For Zr2AuBiO6 (P4/mmm), which pressure gives a mean nearest-neighbour distance of 2.1917 Å, within 0.0010 Å? We answer this with calculations in VASP, using PBEsol. A run may be requested at 0, 1.5, 3 and 6 GPa, but not at any other setting.

We begin at 0 GPa, which gives 2.1977 Å. The value so far is too high. Since pressure usually brings the atoms closer together, the next setting to try is 3 GPa, which gives 2.1854 Å.

Drawing a straight line through the last two results, we expect the target at about 1.5 GPa. The nearest setting we can use is 1.5 GPa. It gives 2.1915 Å. The result falls within the tolerance, so no further runs are needed. In all, three runs were made.